**Biaxial strain in the (110) plane as a means of adjusting the mean nearest-neighbour distance of CaMnBi2 (P4/nmm)**

We sought the biaxial strain in the (110) plane at which the mean nearest-neighbour distance of CaMnBi2 (P4/nmm) reaches 2.96 Å, within 0.01 Å, using PBEsol calculations in VASP. No setting other than -3, -2, -1 and 0 % is accessible to the calculations.

At 0 %, the first calculation gave 3.00 Å. So far the result is too high. It is known that stretching a crystal usually moves its atoms apart. The search therefore moves to -2 %. There the value is 2.96 Å. This lies within the tolerance of the target value. No further runs are needed.